At which biaxial strain in the (010) plane does LaYSiGeO7 (P1) reach a volume per atom of 14.99 Å³, within 0.03 Å³? We answer this with MACE-MPA-0 calculations in MACE 0.3.16. Any run has to use one of 0, +1.2, +2.4 and +3.6 %.

At 0 %, the first result is 14.63 Å³. Next comes +1.2 %, chosen because stretching a crystal usually gives it more volume and the value so far is too low. This run gives 14.80 Å³. A straight line through the last two runs reaches the target at about +2.5 %. The nearest available setting is +2.4 %, which gives 14.98 Å³. Since this falls within the tolerance, no further run is needed.